**Screening crystals that contain sodium by minimum direct gap**

This memo tracks a search through 9 crystals that contain sodium for a minimum direct gap of 1.604 eV, within 0.100 eV. Each candidate is run separately with r2SCAN+D3(BJ) in VASP. Structural relaxation was done separately and earlier, with r2SCAN.

The mean atomic mass of each candidate is already known and is listed below.

| candidate | mean atomic mass (u) |
|---|---|
| NaHO (P2_1/m) | 13 |
| Na3BrCl2 (I4/mmm) | 37 |
| K5NaS3 (P-62m) | 35 |
| Na4SnO3 (Cc) | 32 |
| NaH (rock salt) | 12 |
| NaAsBrN (R3m) | 48 |
| CsNaGe2Br6 (Pm) | 78 |
| NaBiS2 (Fdd2) | 74 |
| Na3BiO4 (P2/c) | 43 |

For crystals that contain sodium, earlier results point to a trend: as the mean atomic mass goes up, the minimum direct gap mostly goes down. So a higher mean atomic mass suggests a smaller minimum direct gap, and we pick accordingly.

For the first candidate, Na4SnO3, the minimum direct gap is 2.284 eV.

Above target, so on to Na3BiO4, where the mean atomic mass is higher (43 u). It gives 1.620 eV.

This crystal fits the requirement, which wraps up the search after two runs.